For GaTlBi2 (P4/mmm) I wanted the biaxial strain in the (001) plane at which the volume per atom reaches 27.83 Å³, within 0.03 Å³. I searched for it with PBEsol calculations in GPAW 26.7.0. The settings are limited to -1, 0, +1 and +2 %, so any run has to use one of them.

I began with a run at 0 % and got 27.65 Å³.
The value so far is too low. Since stretching a crystal usually gives it more volume, I moved to +1 %, which gave 27.81 Å³.
Since this lies within the tolerance, no further runs were needed. The search took two runs in total.